# Dependence of the minimum direct gap of V2O5 (Pmmn) on thickness of a film with (100) faces

For V2O5 (Pmmn), the thickness of a film with (100) faces is varied until the minimum direct gap is within 0.050 eV of 2.123 eV. All runs use vdW-DF3-opt2 in Quantum ESPRESSO. Before the property calculations, each structure was relaxed with r2SCAN. Calculations are available only at 3.5, 5.3, 7.1 and 8.8 Å.

The first run, at 5.3 Å, gives 2.539 eV. Above target, direction unknown. Next run at 3.5 Å: 2.561 eV.

The last step moved away from the target. The next run is on the other side, at 8.8 Å, and gives 1.539 eV. Target bracketed by 5.3 Å and 8.8 Å. Next run at 7.1 Å: 2.134 eV. This is within the tolerance, and the search ends.